### Which of the crystals that contain carbon has the wanted density of states near the Fermi level

The question: which of 11 crystals that contain carbon has a density of states near the Fermi level of 0.14 states/eV per atom, within 0.01 states/eV per atom? The density of states near the Fermi level is calculated with revPBE in Quantum ESPRESSO, for one candidate at a time.

We start from known values. Earlier calculations give the mean nearest-neighbour distance listed here for each candidate.

```
candidate,mean nearest-neighbour distance (Å)
WC (WC type),2.2128
NbWCN (P3m1),2.2174
Hf2TiC2N (P3m1),2.2471
HfNbC2 (P4/mmm),2.2814
NbAlC (P4/nmm),2.0927
HfC (rock salt),2.3343
TiNbCN (P3m1),2.2064
Si2GeC (P-4m2),2.0874
V2C (CdI2 type),2.0286
TaC (rock salt),2.2429
NbMoCN (P3m1),2.2125
```

Earlier work on crystals that contain carbon helps here. In those crystals, the density of states near the Fermi level mostly falls as the mean nearest-neighbour distance rises. So we pick candidates accordingly. The first candidate is TiNbCN. Its density of states near the Fermi level comes out at 0.46 states/eV per atom. Too high. The next candidate should have a larger mean nearest-neighbour distance. We take HfC (2.3343 Å), which gives 0.14 states/eV per atom. That matches 0.14 states/eV per atom. The search ends after two runs.